Finding a target shear modulus among crystals of two elements

You wanted to know which of the 10 crystals of two elements has a shear modulus of 25.6 GPa, within 5.0 GPa. Since the shear modulus has to be calculated for one candidate at a time, I ran them one after another with vdW-DF-C09 in SIESTA.

For each candidate, the volume per atom is known from earlier calculations. Here they are:

```json
[
  {"candidate": "VRh3", "structure": "Cu3Au type", "volume per atom (Å³)": 13.351},
  {"candidate": "MoS2", "structure": "P6_3/mmc", "volume per atom (Å³)": 17.306},
  {"candidate": "CdCl2", "structure": "R-3m", "volume per atom (Å³)": 23.933},
  {"candidate": "SiO2", "structure": "I4_1/amd", "volume per atom (Å³)": 8.760},
  {"candidate": "Ni3Si", "structure": "Cu3Au type", "volume per atom (Å³)": 10.441},
  {"candidate": "SiSn", "structure": "zinc blende", "volume per atom (Å³)": 27.637},
  {"candidate": "BN", "structure": "P6_3/mmc", "volume per atom (Å³)": 8.573},
  {"candidate": "Li3Bi", "structure": "Fm-3m", "volume per atom (Å³)": 18.949},
  {"candidate": "WO3", "structure": "ReO3 type", "volume per atom (Å³)": 13.870},
  {"candidate": "IrO2", "structure": "Pa-3", "volume per atom (Å³)": 9.608}
]
```

Among crystals of two elements, a larger volume per atom has mostly gone with a lower shear modulus in earlier results, which helped decide which candidate to try.

1. My first choice was Ni3Si, and its shear modulus turned out to be 110.4 GPa.
2. Since the result was above the target, I moved to Li3Bi, with a larger volume per atom of 18.949 Å³, and got 24.7 GPa.

That matches 25.6 GPa, so this crystal is the one the search was after.